For MgZnSe2 (R3m), the lattice parameter c is to be brought to 19.61 Å within 0.02 Å by choosing the pressure. Runs use PBEsol in Quantum ESPRESSO. The choice is restricted to 0, 1.5, 3, 4.5 and 6 GPa.

At 0 GPa, the first calculation gives 20.12 Å. 1.5 GPa is tried next because the value so far is too high and pressure usually shortens the lattice parameters. The result is 19.95 Å.

On a linear estimate the target lies at about 4.5 GPa. The nearest setting that can be used is 4.5 GPa. It gives 19.68 Å. Right direction, too short a step. At 6 GPa, further on, the value is 19.56 Å. Closest result: 6 GPa, at 19.56 Å. It is still outside the tolerance. The target of 19.61 Å falls between the results for the neighbouring settings 4.5 GPa and 6 GPa, and a straight line between them reaches it at about 5.4 GPa. No setting fits.